The strain along [100] under uniaxial stress that gives GeSnO4 (Pmn2_1) a chosen volume per atom

The search varies the strain along [100] under uniaxial stress until the volume per atom of GeSnO4 (Pmn2_1) matches 10.74 Å³ within 0.01 Å³, using rigid-ion Morse in LAMMPS. Runs are possible at -2, -1, 0, +1 and +2 % only.

The first run, at 0 %, gives 10.64 Å³. So far the result is too low, and stretching a crystal usually gives it more volume. The next run therefore uses +2 % and yields 10.74 Å³. This meets the target: +2 % gives 10.74 Å³, after two runs.